### Screening of crystals of three elements for a chosen band gap

We seek, among 11 crystals of three elements, a crystal whose band gap equals 0.87 eV to within 0.10 eV. Each candidate is computed in turn with r2SCAN+D3(BJ) in GPAW 26.7.0. The structures used here come from relaxations with LDA. The table below lists the known mean atomic mass of every candidate.

```
candidate	mean atomic mass (u)
AlGa2Sb3 (P3m1)	88.62
ZnCd3Te4 (P-43m)	114.13
MgZn2O3 (P3m1)	33.84
AlGa2As3 (P3m1)	65.20
Al4GaAs5 (Imm2)	55.23
Ga3AlN4 (Cm)	36.52
Li2AuBi (Heusler)	104.96
Al3As2P (Imm2)	43.63
LiGaO2 (R-3m)	27.17
K2SeBr6 (Fm-3m)	70.73
In3As2P (Imm2)	87.55
```

Earlier results for crystals of three elements indicate that those with a higher mean atomic mass mostly have a smaller band gap, which is used to guide the search. We begin with Al4GaAs5, obtaining 1.77 eV. Next is K2SeBr6, whose mean atomic mass of 70.73 u is higher. Its result is 1.65 eV. A higher mean atomic mass is needed, and AlGa2Sb3 (88.62 u) is calculated next, returning 0.87 eV. The result matches the target of 0.87 eV, so this crystal is the one sought.